## Screening crystals of space group Aem2 for a crystal with a given minimum direct gap

The task is to find, among 8 crystals of space group Aem2, one whose minimum direct gap is 1.2 eV, within 0.1 eV. Candidates are calculated one after another with r2SCAN in VASP. From earlier calculations, the mean nearest-neighbour distance of each candidate is already known:

| candidate | mean nearest-neighbour distance (Å) |
|---|---|
| Al2Ga2SbAs2P | 2.45 |
| LaYMgO4 | 2.09 |
| LaMgAlO4 | 1.90 |
| GaH3NF3 | 1.46 |
| GaInAs2 | 2.50 |
| LaMgScO4 | 2.02 |
| LaLuMgO4 | 2.07 |
| ZnIn2Se4 | 2.53 |

For crystals of space group Aem2, earlier results show that the minimum direct gap is mostly smaller where the mean nearest-neighbour distance is larger. We let this guide the search.

Candidate one: LaLuMgO4. Result: 4.5 eV.

The last value is too high. A larger mean nearest-neighbour distance points to GaInAs2, at 2.50 Å, which gives 0.4 eV.

A linear estimate based on the last two results gives a mean nearest-neighbour distance of about 2.42 Å. The closest remaining candidate, Al2Ga2SbAs2P with 2.45 Å, gives 1.2 eV.

The result is close enough to 1.2 eV, so we have found the crystal we were after.